### Search over biaxial strain in the plane normal to [001] for a target minimum direct gap of Si (P6_3/mmc)

At which biaxial strain in the plane normal to [001] does the minimum direct gap of Si (P6_3/mmc) reach 0.90 eV, within 0.02 eV? PBE calculations in the unnamed code are used to find out. No settings other than -1.88, -0.77, 0 and +0.59 % can be run.

The first run, at 0 %, gives 0.99 eV.

The result is above the target. A run at +0.59 % shows which way to move, giving 0.89 eV.

The tolerance is met, and the search concludes.